Which strain along [110] under uniaxial stress gives Li2AlRh (F-43m) a volume per atom of 13.22 Å³, to within 0.01 Å³? Runs with PBEsol in Quantum ESPRESSO settle the question. You can run the calculation only at 0, +1.2, +2.4 and +3.6 %.

At 0 %, the first calculation yields 13.06 Å³.

The current value is too low. From physics we know that stretching a crystal usually gives it more volume, so +2.4 % is the sensible next choice. It yields 13.22 Å³.

That meets the target within the tolerance. The search ends here, after two runs.